Our aim was to find a candidate among 14 crystals of two elements with a mean nearest-neighbour distance within 0.0400 Å of 2.5707 Å. The calculations were done one crystal at a time in SIESTA 5.4.2 with LDA.

To guide the search, the table shows the known mean atomic mass of each candidate.

<table>
<tr><th>candidate</th><th>structure</th><th>mean atomic mass (u)</th></tr>
<tr><td>Ti3In</td><td>P4/mmm</td><td>65</td></tr>
<tr><td>SiO2</td><td>CdI2 type</td><td>20</td></tr>
<tr><td>ZrC2</td><td>I4_1/amd</td><td>38</td></tr>
<tr><td>HfIr2</td><td>cubic Laves</td><td>188</td></tr>
<tr><td>GaS</td><td>rock salt</td><td>51</td></tr>
<tr><td>GeO2</td><td>P3_121</td><td>35</td></tr>
<tr><td>Nb2O5</td><td>C2/c</td><td>38</td></tr>
<tr><td>CuO2</td><td>R-3m</td><td>32</td></tr>
<tr><td>PtRh3</td><td>Cu3Au type</td><td>126</td></tr>
<tr><td>InP</td><td>WC type</td><td>73</td></tr>
<tr><td>MoN2</td><td>P6_3/mmc</td><td>41</td></tr>
<tr><td>Li3Bi</td><td>Fm-3m</td><td>57</td></tr>
<tr><td>GeSe</td><td>rock salt</td><td>76</td></tr>
<tr><td>GaBr3</td><td>R-3c</td><td>77</td></tr>
</table>

For crystals of two elements, a higher mean atomic mass usually goes along with a larger mean nearest-neighbour distance, based on earlier results. This helped us choose the next candidate.

1. The first candidate is HfIr2, and its mean nearest-neighbour distance comes out as 2.7176 Å.
2. This is higher than we want, so we went to PtRh3, whose mean atomic mass of 126 u is lower. We get 2.6814 Å.
3. The value is above the target, so we picked GaBr3, which has a lower mean atomic mass (77 u). Its result is 2.5467 Å.

This crystal fits the target of 2.5707 Å, and the search ends after three runs.